In this section I look for the biaxial strain in the (110) plane that brings the density of Sr3Ru2O7 (I4/mmm) to 6.235 g/cm³, within 0.010 g/cm³, with calculations done in the unnamed code at the r2SCAN level. Only the settings -2, -1, 0, +1 and +2 % were available for the runs.

I started with a run at 0 %, which gives 6.084 g/cm³. Physics gives a clear hint here: stretching a crystal usually lowers its density. With the value too low, the next setting to try was −1 %, and it produced 6.157 g/cm³. From a linear estimate based on the last two runs, the target should be reached at about −2.1 %. Running at the nearest available setting, −2 %, gives 6.231 g/cm³. That is within the tolerance, so this run concluded the search.